The volume per atom of SnC (P6_3mc) is to reach 15.72 Å³, within 0.01 Å³, by a suitable choice of strain along [11-20] under uniaxial stress. Calculations with LDA in VASP find it. Runs are possible only at -1.6, -0.8, 0, +0.8 and +1.6 %.

At 0 %, the first run gives 15.82 Å³. With the value too high and given that stretching a crystal usually gives it more volume, the search moves to -0.8 %. Result: 15.75 Å³.

Not far enough yet. The next run, further along at -1.6 %, gives 15.68 Å³. No setting meets the tolerance. The target 15.72 Å³ lies between the results for the neighbours -1.6 % and -0.8 %, but neither is close enough. The nearer is -0.8 %, with 15.75 Å³, and a straight line between the two reaches 15.72 Å³ at about -1.14 %.